CdCl2 (R-3m): steering its band gap with the number of layers

Calculations with HSE06@PBE in GPAW are used to find the number of layers at which the band gap of CdCl2 (R-3m) comes to 5.01 eV, within 0.02 eV. The structures themselves come from an earlier relaxation with r2SCAN+D3(BJ). The available runs cover 1, 2, 3 and 5 layers and nothing in between.

We start at 1 layer and obtain 5.31 eV. An extreme setting was tried first, and the result was too high. The settings on the far side of it do not exist, so the search turns to 3 layers. This run gives 5.01 eV. This result falls inside the tolerance, and the search stops here.